This search covers 12 crystals of three elements. The goal is a band gap of 1.09 eV within 0.07 eV, and we calculate candidates one at a time using LDA in GPAW. The geometries come from an earlier relaxation with PBE+D3(BJ). Below is the mean atomic mass for all candidates, known before the search starts.

\begin{tabular}{lr}
\hline
candidate & mean atomic mass (u) \\
\hline
Sn5Se7S3 (Cm) & 83 \\
Al3Ga5S8 (P3m1) & 43 \\
Sb4Te5Se (Cm) & 120 \\
HfTeS (R3m) & 113 \\
Sn3Se5S (R3) & 87 \\
Be2PI (R3m) & 44 \\
Mo4Se7S (P3m1) & 81 \\
HfSeS (P-6m2) & 97 \\
W2TeSe3 (Pmn2\_1) & 122 \\
SbBrO (P4/nmm) & 73 \\
YCBr (C2/m) & 60 \\
Ga4N3Cl3 (Cm) & 43 \\
\hline
\end{tabular}

For crystals of three elements, earlier calculations suggest that the mean atomic mass and the band gap tend to move in opposite directions: a higher mean atomic mass mostly means a smaller band gap. That guides which candidate to try. The first candidate is Sb4Te5Se, and its band gap comes out as 0.00 eV. Below the target. Mo4Se7S has a lower mean atomic mass, 81 u, and gives 0.52 eV. Too low a value calls for a lower mean atomic mass. The candidate YCBr, with 60 u, is calculated next and gives 0.00 eV. The step to YCBr went against expectations and away from the target. The mean atomic mass alone does not decide the outcome, and we continue from here. With the result below the target, Al3Ga5S8 is calculated next, as its mean atomic mass of 43 u is lower. This yields 1.13 eV. This crystal meets the requirement, which finishes the search after four runs.